## MnN (I4/mmm): finding the biaxial strain in the (100) plane that gives the wanted volume per atom

Our target is a volume per atom of 8.418 Å³ for MnN (I4/mmm), within 0.020 Å³. We vary the biaxial strain in the (100) plane and calculate each setting with PBEsol in VASP 6.6.1. We restrict the search to -2, -1, 0, +1 and +2 %, since the setup allows runs at these settings only.

We begin with a run at 0 %, which gives 8.522 Å³. The current value is too high, and stretching a crystal usually gives it more volume. The next run therefore uses -2 % and returns 8.291 Å³. A linear estimate from the last two runs puts the target near -0.9 %. We run the nearest available setting, -1 %, and get 8.405 Å³. That meets the tolerance, and the search for 8.418 Å³ ends here.